Finding the strain along [001] under uniaxial stress that gives MgF2 (rutile) a chosen minimum direct gap

At which strain along [001] under uniaxial stress does the minimum direct gap of MgF2 (rutile) reach 7.942 eV, within 0.010 eV? We answer this with calculations using LAK in VASP 6.6.1. The runs are limited to -2, -1, 0, +1 and +2 %.

We begin with 0 %. This gives 7.995 eV. Too high so far. A single run cannot show the direction. We therefore try +2 %, which gives 7.888 eV. A straight line through the last two runs reaches the target at about +1.0 %. The nearest available setting is +1 %. It gives 7.941 eV. The value lies within the tolerance. We stop after three runs.